**Matching a set bulk modulus within crystals that contain antimony**

One candidate at a time, calculations with r2SCAN in VASP determine the bulk modulus until one of 10 crystals that contain antimony gives 44 GPa within 2 GPa. For each candidate, the volume per atom is already known from earlier calculations:

| candidate | structure | volume per atom (Å³) |
|---|---|---|
| In2SbAs | P4/nmm | 25.712 |
| In4SbP3 | P-43m | 27.929 |
| Cs2AgSbBr6 | Fm-3m | 35.431 |
| AlSb | NiAs type | 23.401 |
| Al3SbAs2 | Cmcm | 19.861 |
| In6SbAsP4 | C222 | 27.627 |
| CaCd2Sb2 | P-3m1 | 29.012 |
| YPtSb | half-Heusler | 23.795 |
| Al4SbAs3 | Pmm2 | 24.404 |
| KHgSb | P6_3/mmc | 34.683 |

Among crystals that contain antimony, a larger volume per atom mostly goes with a lower bulk modulus, according to earlier results. The search uses this to choose candidates.

The search starts with In6SbAsP4, whose bulk modulus comes out at 61 GPa.

The result exceeds the target. The search moves to a larger volume per atom and takes CaCd2Sb2 (29.012 Å³), which gives 45 GPa.

With this match, the search concludes after two runs.